### Finding the biaxial strain in the (001) plane that gives GaBAs2 (P-4m2) a chosen Young's modulus

The question here is at which biaxial strain in the (001) plane the Young's modulus of GaBAs2 (P-4m2) comes within 0.9 GPa of 153.4 GPa. I answered it with PBEsol calculations in Quantum ESPRESSO 7.5. My runs can be set up at -2.4, -1.2, 0, +1.2 and +2.4 % and nowhere else.

I started at 0 %, which gives 163.6 GPa. That is too high, and one run does not show which way to go, so I made a second run at +2.4 %. It gives 152.8 GPa. This is within the tolerance, so I ended the search here. From an interpolation between the runs, I estimate that exactly 153.4 GPa is reached near +2.27 %.